Among 12 crystals of four elements, I searched for one with a band gap of 3.26 eV, to within 0.20 eV, calculating candidates one by one with mBJ in VASP. The crystal structures were relaxed beforehand with PBEsol, not with the method used here.

Below are the candidates with their known mean atomic mass.

```
candidate	structure	mean atomic mass (u)
Si2Ge3SnN8	C2	36.1
KYSO	P2/m	44.0
CaMgSnO4	I4mm	35.3
Rb2SrZnF6	P4/mmm	43.8
Sn2Sb2Te4Se	Cm	118.9
ZrHf2SiO8	I-4m2	50.4
Sr2ZrSnO6	I4/m	48.1
KLaSn2O6	I-42m	51.1
ZrTiPb2O6	P4/mbm	64.9
Zn4Te2SeS	C2	78.5
ZnBe2Cd3Te6	P1	98.9
YAlInN3	P2_1	45.5
```

For crystals of four elements, earlier results suggest that the band gap is mostly smaller when the mean atomic mass is higher. I pick the next candidate with this in mind.

1. Starting with ZrTiPb2O6, I obtain a band gap of 1.96 eV.
2. The value falls short, so the next candidate is YAlInN3, with the lower mean atomic mass of 45.5 u. I get 3.18 eV.

This is the crystal I was looking for.